For Zn2AlInO5 (P6_3/mmc), which biaxial strain in the (0001) plane brings the volume per atom to 11.21 Å³, within 0.02 Å³? We calculate it with PBEsol, using Quantum ESPRESSO. Any run has to use one of -1, 0, +1 and +2 %. Settings in between are not available.

We start at 0 % and get 11.35 Å³.

The value so far is too high. Since stretching a crystal usually gives it more volume, the next setting to try is -1 %, and it gives 11.21 Å³. That is inside the tolerance. No further runs are needed.